Which of 11 crystals that contain hafnium reaches an elastic constant C11 of 138 GPa, within 3 GPa? Each candidate is calculated in turn with rVV10 in the unnamed code.

The following table gives, for each candidate, the formation energy obtained in earlier calculations.

```
candidate         formation energy (eV/atom)
HfSnSe2S2 (P3m1)                     -0.9323
Hf3TiTe8 (R-3m)                      -0.7087
HfZnGe2O5 (P3m1)                     -1.8570
Hf2Te3Se (P3m1)                      -0.7353
Hf3Te5Se (R3)                        -0.8402
HfSnSeS3 (P3m1)                      -0.9895
HfMoS4 (P-6m2)                       -1.1492
Hf3MoS8 (P-3m1)                      -1.4033
Hf3NbS8 (P-3m1)                      -1.5288
HfTi2Se6 (P-31m)                     -1.1351
Hf2TeSe2S (P3m1)                     -1.2389
```

Since earlier results for crystals that contain hafnium mostly pair a higher formation energy with a lower elastic constant C11, the search is steered accordingly.

For HfZnGe2O5, the first candidate, the elastic constant C11 comes out as 180 GPa.

Since the result lies above the target, the next candidate should have a higher formation energy. The choice is Hf3NbS8 (-1.5288 eV/atom), giving 137 GPa.

The result meets the target of 138 GPa within the tolerance, so this is the crystal sought.